Finding the strain along [0001] under uniaxial stress that gives In3As2P (P3m1) the wanted transverse strain

The question was which strain along [0001] under uniaxial stress brings the transverse strain of In3As2P (P3m1) to −0.6 %, give or take 0.1 %. I answered it with GFN1-xTB runs in tblite 0.8.0. Keep in mind that the settings are limited to -2, -1, +1 and +2 %.

First I tried −2 %. The result was 0.7 %. The value is too high. From physics, a crystal that is stretched in one direction usually shrinks across it. So the next run uses −1 %. The result is 0.3 %. A straight line through the two latest results hits the target near +1.2 %. The nearest setting is +1 %, and there the result was −0.3 %. A linear estimate from the last two runs puts the target near +2.0 %. I used +2 %, the closest setting available. The result was −0.6 %. This lies within the tolerance of the target. The search took four runs.